# Density of Ti2InC (P6_3/mmc) as a function of pressure

At which pressure does the density of Ti2InC (P6_3/mmc) reach 6.63 g/cm³, within 0.02 g/cm³? We answer this with PBEsol calculations in GPAW. Calculations are available only at 0, 2.5, 5, 7.5 and 10 GPa.

Starting at 5 GPa gives 6.52 g/cm³. Because pressure raises the density, a value that is too low points to 7.5 GPa. It gives 6.62 g/cm³. The result lies within tolerance, so the search stops after two runs.